Our target is a density of states near the Fermi level of 1.969 states/eV per atom for NiPd (Pmmn), with a tolerance of 0.007 states/eV per atom. The quantity to vary is the thickness of a film with (100) faces. Calculations are done with vdW-DF-cx in SIESTA. Before these calculations, all structures had been relaxed with PBE. Only the settings 5.4, 6.7, 8.1 and 9.4 Å are available for the calculations.

The first run is at 9.4 Å. It gives 1.828 states/eV per atom.

A first result below the target at the outermost setting leaves only one direction open. The search therefore turns to 8.1 Å and finds 1.829 states/eV per atom.

That step was in the right direction, but too short. The next run is at 5.4 Å. It yields 1.972 states/eV per atom.

That is close enough to 1.969 states/eV per atom. No further run is needed.